Among 12 single layers, we look for an ionisation energy of 6.41 eV within 0.05 eV. Candidates are run one after another, with PBE0@PBE in GPAW 26.7.0. The relaxed structures come from PBE+D3(BJ). For each candidate, the band gap is known from earlier calculations:

| candidate | band gap (eV) |
|---|---|
| Hf2Se3S | 2.0 |
| Sb2Te3 | 1.8 |
| Ga5In3Se8 | 3.2 |
| HfSn2Se6 | 1.7 |
| MgCdCl4 | 6.5 |
| MgPb3I8 | 4.1 |
| Zr3Se2S4 | 2.3 |
| ZrHf3S8 | 2.8 |
| SnSeS | 2.3 |
| BiSbBr6 | 4.0 |
| Zr2HfSe6 | 1.9 |
| NbS2Cl2 | 3.3 |

Among single layers, band gap and ionisation energy mostly rise together: a larger band gap tends to mean a higher ionisation energy. This guides our choice. We calculate Zr2HfSe6 first and get 6.28 eV. The value is below the target. We move to a larger band gap and try Hf2Se3S (2.0 eV), which gives 6.41 eV. This crystal fits, and the search is done after two runs.